One at a time, 11 crystals of two elements are calculated with PBEsol in the unnamed code until one has a Debye temperature of 420.7 K, within 8.0 K. The table lists the volume per atom for each candidate, taken from earlier calculations.

```json
[
  {"candidate": "TiO2 (P3_121)", "volume per atom (Å³)": 19.6},
  {"candidate": "Nb2Ni (I4/mcm)", "volume per atom (Å³)": 15.2},
  {"candidate": "TaAg5 (C2/m)", "volume per atom (Å³)": 16.7},
  {"candidate": "NbRh3 (Cu3Au type)", "volume per atom (Å³)": 14.2},
  {"candidate": "Ca2Sb (I4/mmm)", "volume per atom (Å³)": 30.5},
  {"candidate": "TaIr5 (C2/m)", "volume per atom (Å³)": 14.5},
  {"candidate": "ZnTe (R3m)", "volume per atom (Å³)": 27.9},
  {"candidate": "Ti3Mo2 (R-3m)", "volume per atom (Å³)": 15.7},
  {"candidate": "Nb3S4 (P6_3/m)", "volume per atom (Å³)": 18.8},
  {"candidate": "Zr3Al (Pm-3n)", "volume per atom (Å³)": 20.6},
  {"candidate": "Ni4N (Pm-3m)", "volume per atom (Å³)": 9.9}
]
```

In earlier results for crystals of two elements, the Debye temperature was mostly lower where the volume per atom was larger. This rule, limited to crystals of two elements, informs the selection.

First candidate: Nb2Ni. It gives 366.8 K.

That is too low, so next comes a crystal with a smaller volume per atom: Ni4N, at 9.9 Å³. It gives 459.2 K.

Linear estimate from the last two results: a volume per atom of about 12.1 Å³. The closest remaining candidate is NbRh3, at 14.2 Å³. It gives 511.7 K.

For NbRh3, the result moved away from the target rather than towards it. Volume per atom is therefore not the whole story. The search continues. Since the value is too high, TaIr5 is chosen for its larger volume per atom of 14.5 Å³. Its result is 419.8 K.

This crystal is the one sought. The search is complete after four runs.